The volume per atom of LiMg2Ag (Heusler) is to be brought to 18.71 Å³ (tolerance 0.01 Å³) by varying the strain along [111] under uniaxial stress. Each run uses PBE in GPAW. The calculations can be done at -0.75, 0, +0.75 and +1.5 % and at no other settings.

First run at 0 %: 18.62 Å³. So far the value is too low. The next run uses +0.75 %, chosen because stretching a crystal usually gives it more volume. It gives 18.71 Å³. That meets the target 18.71 Å³ within tolerance. Search stopped after two runs.